**On the biaxial strain in the (100) plane required for a given mean nearest-neighbour distance of YSc2AlN4 (Cm)**

This section seeks the biaxial strain in the (100) plane that brings the mean nearest-neighbour distance of YSc2AlN4 (Cm) to 2.1378 Å within 0.0006 Å, using a series of r2SCAN calculations in VASP. The set of settings at which calculations were possible is limited to -1.5, -0.75, 0, +0.75 and +1.5 %.

The starting point is +0.75 %, for which the calculation returns 2.1450 Å. The search has so far produced a value that is too high. As stretching a crystal usually moves its atoms apart, the next run is made at 0 %, which returns 2.1411 Å. A straight line through the preceding two runs meets the target at approximately -0.63 %. Since -0.75 % is the nearest setting available, the calculation is made there, giving 2.1380 Å. The result is therefore within the tolerance, and the search concludes.

A summary of all runs, in the sequence in which they were made, is provided below.

| strain (%) | mean nearest-neighbour distance (Å) |
|---|---|
| 0.75 | 2.1450 |
| 0 | 2.1411 |
| -0.75 | 2.1380 |